For CaS (rock salt), the pressure is sought that brings the lattice parameter a to 5.62 Å, within 0.01 Å, using r2SCAN calculations in GPAW. Only the settings 0, 1, 2 and 3 GPa can be computed.

At 0 GPa, the first run yields 5.70 Å. The current value is too high, and pressure usually shortens the lattice parameters. This points to 2 GPa as the next setting. It gives 5.65 Å. A straight line through the last two runs reaches the target at about 3.2 GPa. The nearest available setting, 3 GPa, gives 5.62 Å. This is within the tolerance, so the search ends.